### Lattice parameter c of FeCoPd (P3m1) as a function of share of Pd replaced by Ni

For FeCoPd (P3m1), the share of Pd replaced by Ni is sought at which the lattice parameter c equals 6.3597 Å, with a tolerance of 0.0100 Å. The values are obtained from calculations with EAM in LAMMPS 22 Jul 2025. Only the settings 0, 33.3, 66.7 and 100 % are accessible to calculation.

The first run, at 66.7 %, gives 6.2408 Å. The value falls short of the target, but one run gives no indication of the direction to take. A second run at 33.3 % gives 6.3113 Å. According to a linear estimate from the last two runs, the target lies at about 10 %. The calculation is carried out at 0 %, the nearest available setting, and produces 6.3601 Å. This agrees with the target within the tolerance, so no further calculation is required.